Using the unnamed code with PBEsol, we go through 8 crystals that contain lutetium, one at a time, to find a Young's modulus of 203 GPa within 4 GPa.

Earlier work has given us the volume per atom for all candidates, shown in the following table.

| candidate | volume per atom (Å³) |
|---|---|
| LuWO4 (Cmmm) | 12.4 |
| LuIn3C3 (P6_3/mmc) | 15.7 |
| KLuTe2 (R-3m) | 33.2 |
| Lu4SeS3 (Pm-3m) | 19.4 |
| Lu2ScAlO6 (C2/m) | 11.0 |
| Lu2SeS (P4/mmm) | 20.1 |
| Lu3NbO7 (Cmcm) | 12.3 |
| LiLuRhSb (F-43m) | 17.0 |

Earlier results for crystals that contain lutetium show that those with a larger volume per atom mostly have a lower Young's modulus. We use this to guide the choice. The search begins with LiLuRhSb, which gives 150 GPa. Too low. We move to Lu3NbO7, whose volume per atom is smaller at 12.3 Å³, and get 226 GPa. From a straight line through the last two points, the target should sit at a volume per atom of about 13.7 Å³. LuWO4, at 12.4 Å³, is the closest one left and gives 202 GPa. That lies close enough to 203 GPa, so this is the crystal the search was meant to find.